Goal: among 10 crystals that contain zinc, find one whose band gap is 3.550 eV, allowing 0.100 eV either way. We run PBEsol in GPAW 26.7.0 for one candidate at a time. The structures used here come from an earlier relaxation with PBE.

Known mean atomic mass of the candidates:

| candidate | structure | mean atomic mass (u) |
|---|---|---|
| Mg4Zn4Te7Se | Pm | 83 |
| Zn5CdS6 | P31m | 53 |
| ZnPbTe2 | P6_3mc | 132 |
| Zn6Be4Te6Se3S | Pm | 73 |
| Li6ZnO4 | P4_2/nmc | 16 |
| MgZnGe2O6 | R3 | 33 |
| ZnCdSe2 | P-4m2 | 84 |
| ZnSiO3 | R-3 | 28 |
| ZnAl2P2I2 | C2 | 62 |
| Zn2In2O5 | P6_3/mmc | 49 |

Among crystals that contain zinc, a higher mean atomic mass has mostly gone together with a smaller band gap in earlier results, which helps guide the choice here.

Starting with Zn5CdS6, we get 1.686 eV. The result is below the target, so we move to a lower mean atomic mass and try Li6ZnO4, at 16 u. It gives 3.490 eV. This crystal meets the target of 3.550 eV within the tolerance, and the search ends.